### Search among crystals that contain oxygen for a target density

Which of 13 crystals that contain oxygen has a density of 7.08 g/cm³, within 0.30 g/cm³? Candidates are calculated one at a time with WC in SIESTA. The candidates and their known mean atomic masses are listed below.

| candidate | structure | mean atomic mass (u) |
|---|---|---|
| ReWO6 | P4/mmm | 58.3 |
| CsClO3 | R3m | 43.3 |
| Hf6O | P-31m | 155.3 |
| Ta2O5 | Cm | 63.1 |
| VW3O8 | Cmmm | 60.9 |
| KCaCO3F | P-6m2 | 22.6 |
| YCuO2 | P6_3/mmc | 46.1 |
| Cu4SiCO6 | C2 | 32.5 |
| La2TiRuO6 | P4/mmm | 52.3 |
| AlGaIn2O6 | P-6m2 | 42.2 |
| Ba2SrHfTi2O9 | P3m1 | 52.0 |
| LiGePO4 | I-4 | 24.9 |
| KNbO3 | cubic perovskite | 36.0 |

Earlier results are available for crystals that contain oxygen. They show that the density mostly rises with the mean atomic mass, so a higher mean atomic mass points to a higher density. This guides the selection.

Candidate 1 is VW3O8. Its density is 9.38 g/cm³. Too high a result calls for a lower mean atomic mass. The candidate KNbO3, at 36.0 u, gives 4.70 g/cm³. Drawing a straight line through the last two results gives a mean atomic mass near 48.7 u. YCuO2, with a mean atomic mass of 46.1 u, is the nearest candidate left and yields 5.04 g/cm³. The value lies below the target. The next choice is ReWO6, with a higher mean atomic mass of 58.3 u. It gives 7.13 g/cm³. This crystal meets the target within the tolerance. The search is complete.